Selecting a crystal by volume per atom from a set of crystals of space group P-3m1 that contain nitrogen

Using PET-OMat-S calculations in UPET, one crystal at a time, we look among 14 crystals of space group P-3m1 that contain nitrogen for a volume per atom of 10.0 Å³, within 0.2 Å³. We begin with the mean atomic mass, already known for each candidate and collected in the table.

```
candidate  mean atomic mass (u)
Hf2SeN2                   92.79
Ti2AlN3                   27.46
TaMo2N3                   69.15
TiVN2                     31.71
HfMo2N3                   68.74
Zr4NbCrN6                 49.49
TiNb2N3                   45.95
Nb8CN7                    53.33
HfNb2N3                   67.72
Li2MnN2                   19.37
HfTiNbN3                  60.21
Hf8Al4CN3                 99.37
ZrHfN2                    74.43
ZrSi2N3                   31.57
```

The search is guided by a trend seen in earlier results for crystals of space group P-3m1 that contain nitrogen. In these, the ones with a higher mean atomic mass mostly have a larger volume per atom as well.

For HfNb2N3, our first candidate, the result is 11.3 Å³.

This is too high, so we turn to a crystal with a lower mean atomic mass: Nb8CN7, whose mean atomic mass is 53.33 u. It gives 11.0 Å³.

Since the result is too high, we choose TiNb2N3, whose mean atomic mass of 45.95 u is lower. The calculation gives 10.6 Å³.

A linear estimate from the last two points places the target at a mean atomic mass of roughly 34.88 u. We therefore take TiVN2 (31.71 u), the nearest of those left, and obtain 9.2 Å³.

Having completed four runs, we can state the outcome of the exercise. The rule of the search, read against the results obtained, requires a mean atomic mass between 31.71 u and 45.95 u if the crystal is to reach 10.0 Å³. Since none of the remaining candidates has a mean atomic mass in that range, the search stops here without a match, the nearest result being 10.6 Å³ for TiNb2N3.